Which share of Rb replaced by Cs brings the formation energy of Rb3AuGe4 (Pmmn) to -0.2564 eV/atom, give or take 0.0020 eV/atom? Runs with PBEsol in VASP settle it. The available runs cover 0, 16.7, 50, 83.3 and 100 % and nothing in between.

Starting from 100 %, the calculation gives -0.2939 eV/atom. With the first run at an extreme setting already falling short, the search can move in one direction only. It continues with 50 % and obtains -0.2709 eV/atom. A linear estimate based on the last two runs lands at about 18 %, so the next run uses 16.7 %, the nearest available setting. It gives -0.2630 eV/atom. That step went the right way but not far enough, so the next run goes further, to 0 %. It gives -0.2569 eV/atom. This result falls inside the tolerance, and the search stops here.